## Effective electron mass of crystals that contain arsenic: locating a target value

Which of the 10 crystals that contain arsenic has an effective electron mass of 0.330 mₑ, within 0.010 mₑ, is found by calculating candidates in turn with revPBE in GPAW. Before these calculations, the structures were relaxed with PBE.

From earlier calculations, the band gap of every candidate is known. The values are:

| candidate | band gap (eV) |
|---|---|
| CaLiAs (P-62m) | 1.32 |
| Al3GaB2As6 (Cm) | 0.43 |
| BaSrMg4As4 (P-3m1) | 1.17 |
| Ga6SbAs2P3 (C2) | 0.62 |
| Al4Sb2AsP (Cm) | 1.01 |
| Al2SbAs (Cm) | 1.10 |
| Al4As3P (Pmm2) | 1.42 |
| Ca4LiGaAs4 (Cm) | 0.30 |
| Al4SbAs2P (P-42m) | 0.68 |
| Ga6Sb2AsP3 (C2) | 0.33 |

For crystals that contain arsenic, earlier results indicate that the effective electron mass is mostly larger where the band gap is larger. The choice of candidates follows this trend.

Ga6Sb2AsP3 is calculated first and gives 0.037 mₑ.

To raise the result, Al2SbAs is taken next, with a larger band gap of 1.10 eV. It gives 0.326 mₑ.

Al2SbAs meets the target with 0.326 mₑ, after two runs.